## Finding the biaxial strain in the (0001) plane that brings Ti2ReWS8 (P-6m2) to a chosen mean nearest-neighbour distance

This search asks which biaxial strain in the (0001) plane gives Ti2ReWS8 (P-6m2) a mean nearest-neighbour distance of 2.4178 Å, to within 0.0009 Å. Each step is a PBE+D3(BJ) calculation in GPAW 26.7.0. We can compute the crystal only at -0.8, 0, +0.8 and +1.6 %.

A first calculation at 0 % yields 2.4066 Å.

The value so far is too low. Since stretching a crystal usually moves its atoms apart, the next run moves to +0.8 %, which gives 2.4127 Å.

Fitting a straight line to the last two runs, we expect the target at about +1.47 %. The run at +1.6 %, the nearest setting, returns 2.4184 Å.

This result lies close enough to the target of 2.4178 Å, and the search ends after three runs.